## Searching crystals of space group I4mm for a wanted density of states near the Fermi level

We looked for a crystal with a density of states near the Fermi level of 0.51 states/eV per atom, give or take 0.02 states/eV per atom, among 11 crystals of space group I4mm. Candidates were calculated one by one with WC in GPAW. The crystal structures were relaxed with PBEsol before these calculations. For each candidate, the mean atomic mass is already available:

```
candidate   mean atomic mass (u)
MoSiC                      45.35
ZrHfCrN3                   60.62
KLaIrO4                    62.03
PtMoSi                    106.37
BaCu2AsP                   74.06
GaCuRu                     78.11
Al4CoNiPt2                 76.96
Al4CoNiIr2                 76.25
LaAl3Cu                    56.68
CoNiRu                     72.90
ZrHfCu                    111.09
```

Since earlier results for crystals of space group I4mm show a higher mean atomic mass mostly going with a higher density of states near the Fermi level, the search follows that pattern when choosing candidates.

First up is GaCuRu. Its density of states near the Fermi level comes out at 0.96 states/eV per atom. Too high. We move to a lower mean atomic mass and try LaAl3Cu (56.68 u), which gives 0.28 states/eV per atom. Going by a linear estimate through the last two results, the target needs a mean atomic mass of about 63.93 u. Next is KLaIrO4, closest at 62.03 u, which gives 0.52 states/eV per atom. So this is the crystal we were looking for.